## Selection from crystals that contain indium by Debye temperature

The aim was to find which of 9 crystals that contain indium had a Debye temperature of 389.49 K, within 20.00 K. The Debye temperature was calculated for one candidate at a time with r2SCAN in the unnamed code. The table below lists the known mean atomic mass of each candidate.

```
candidate,structure,mean atomic mass (u)
Al3Ga2InN6,P31m,34.94
YIn3,Cu3Au type,108.34
AlIn2N3,Immm,49.77
AlIn3Sb3As,R3m,101.46
InSb,zinc blende,118.29
Y2AlIn5,I4/mmm,97.36
InPS4,I-4,45.67
InN,wurtzite,64.41
InAs,zinc blende,94.87
```

Previous results for crystals that contain indium indicated that the Debye temperature mostly fell as the mean atomic mass rose, those with a higher mean atomic mass having a lower Debye temperature. The search followed this. Y2AlIn5 came first and gave a Debye temperature of 244.27 K. Too low, so the search moved to a lower mean atomic mass, choosing InN at 64.41 u. It gave 383.28 K. That result was within the tolerance, and the search among the crystals ended with this one.